Calculations with SevenNet-l3i5 in SevenNet, made for one candidate at a time, are used to identify which of 12 crystals that contain indium has a Debye temperature of 440.66 K, within 10.00 K. The mean atomic mass is already known for every candidate and is listed below.

```
candidate    structure  mean atomic mass (u)
MgHfInC          P-6m2                  82.4
AlGa4InAs6        P3m1                  72.5
In3AgAs2Se2      P-4m2                  95.0
GaInCd2O5     P6_3/mmc                  54.4
Sc5InN6           Cmmm                  35.3
In2NiPdSn4       P-3m1                 108.7
InAs         rock salt                  94.9
Na3InO2           Pmmm                  36.0
GaIn2Sb3          P3m1                 110.8
In2AsP           P-4m2                  83.9
Lu3GaInN5          R3m                  77.9
In2Ni6BiSb        Pmm2                  91.3
```

For crystals that contain indium, earlier results indicate that the Debye temperature is mostly lower where the mean atomic mass is higher. This trend guides the choice. The search starts with InAs, whose Debye temperature is found to be 209.46 K. The value is below the target. Moving to a lower mean atomic mass, the search turns to AlGa4InAs6 (72.5 u), which gives 270.91 K. Too low a result leads to Na3InO2, a candidate with a lower mean atomic mass (36.0 u). The calculation gives 308.42 K. Because the last result is too low, Sc5InN6 is chosen next for its lower mean atomic mass, 35.3 u. It yields 720.41 K. The search ended without a match. Based on the results gathered and the rule that guided the search, the wanted crystal was expected to have a mean atomic mass between 35.3 u and 36.0 u, yet none of the untried candidates fell within that range. The closest result was that of Na3InO2, at 308.42 K.